For LiAl2Ni (Heusler), the pressure is sought at which the maximum zone-centre phonon frequency without LO shift equals 494.1 cm⁻¹ within a tolerance of 2.0 cm⁻¹. The maximum zone-centre phonon frequency without LO shift is calculated with MACE-MPA-0 using MACE 0.3.16. Calculations are available only at 0, 2, 4 and 8 GPa.

The search begins at 0 GPa, where the result is 480.6 cm⁻¹. A value that is too low at the very edge of the range leaves only one direction open. Accordingly, 2 GPa is tried next, with a result of 493.0 cm⁻¹. This satisfies the tolerance. The search therefore ends, having required two runs in total.